At what biaxial strain in the (010) plane does the density of Mg2GaAgSe4 (Pmn2_1) come to 4.307 g/cm³, within 0.006 g/cm³? I answered this with PBEsol calculations in GPAW 26.7.0. Because the available runs cover just 0, +1.2, +2.4 and +3.6 %, the question can only be answered to the resolution of these settings.

I started at 0 %, which gives 4.439 g/cm³. It is known that stretching a crystal usually lowers its density. As the result up to this point was too high, this pointed towards +2.4 %, which gave 4.353 g/cm³. A linear estimate from the last two runs puts the target at roughly +3.7 %, so the next run was at +3.6 %, the closest setting available. It gives 4.310 g/cm³. With 4.310 g/cm³ at +3.6 %, the target is met, and three runs were needed altogether.